**Tuning the volume per atom of Zn2Hg4Te3Se3 (Pm) by biaxial strain in the (100) plane**

Target: a volume per atom of 29.960 Å³ for Zn2Hg4Te3Se3 (Pm), within 0.040 Å³. I vary the biaxial strain in the (100) plane and calculate with PBEsol, using VASP. I can only run the calculation at 0, +1, +2 and +3 %.

At 0 % the result is 29.382 Å³.

Current result: too low. Because stretching a crystal usually gives it more volume, the next setting is +2 %. It gives 29.938 Å³.

This is close enough to 29.960 Å³. The search ends after two runs.